A sequence of runs with LDA in VASP is carried out to identify the biaxial strain in the (100) plane at which the in-plane stress of WMo7 (P2/m) equals −5.519 GPa within 1.000 GPa. The settings considered here are restricted to -2.4, -1.2, +1.2 and +2.4 %.

The search is begun at +2.4 %, where 10.153 GPa is found.

It is known that more stretching needs more tensile stress. With the current value too high, the calculation was therefore repeated at −1.2 %, which yielded −5.255 GPa. The target is thus reached within the tolerance, and the search was completed after two runs.